For LuTi2BiO6 (P4/mmm), the pressure is sought at which the mean nearest-neighbour distance equals 2.0894 Å within 0.0009 Å. The search uses PET-OMat-S as implemented in UPET 0.3.1. Calculations can be run only at the following settings: 0, 2, 4 and 6 GPa.

Run one is made at 0 GPa and gives 2.0959 Å.
The value so far is too high. Since pressure usually brings the atoms closer together, the next setting lies on the side this indicates, and 2 GPa gives 2.0893 Å.
This falls within tolerance, so the search is complete after two runs.